# Searching crystals of three elements for a target longitudinal speed of sound

Calculations with PBEsol in the unnamed plane-wave code, performed for one candidate at a time, were used to find which of 16 crystals of three elements has a longitudinal speed of sound of 3.846 km/s, within 0.200 km/s.

Earlier calculations provide the mean nearest-neighbour distance for every candidate, as given below.

| candidate | structure | mean nearest-neighbour distance (Å) |
|---|---|---|
| Al3Ru4Mo | I4/mmm | 2.59 |
| Ta2Al5Cu | P4/mmm | 2.69 |
| Si2Ge3Sn | P3m1 | 2.43 |
| GaInAs2 | P-4m2 | 2.51 |
| ZrGe2O6 | P-31m | 1.92 |
| Hf3Si3N8 | P-6 | 1.83 |
| LuGaO3 | P6_3cm | 1.98 |
| LaPdSb2 | P4/nmm | 2.96 |
| Sc4InN5 | Immm | 2.22 |
| TiCuAg2 | P3m1 | 2.71 |
| SnPb3Te4 | Cmmm | 3.19 |
| FeTeSe | Pmn2_1 | 2.39 |
| YPdBi | half-Heusler | 2.87 |
| CsZnF3 | cubic perovskite | 2.28 |
| Al5GaN6 | P3m1 | 1.90 |
| Cd5Te4Se | I4/mmm | 2.90 |

In earlier results for crystals of three elements, those with a larger mean nearest-neighbour distance were mostly found to have a lower longitudinal speed of sound, and the candidates were selected accordingly.

Starting with FeTeSe, we obtain a longitudinal speed of sound of 5.477 km/s.

With the value above the target, we turned to TiCuAg2, whose mean nearest-neighbour distance is larger at 2.71 Å, giving 4.338 km/s.

Following the linear estimate of about 2.85 Å for the mean nearest-neighbour distance, the next candidate was YPdBi (2.87 Å), which yields 3.949 km/s.

With this result within the tolerance, the crystal meets the target of 3.846 km/s, and no further candidates were examined.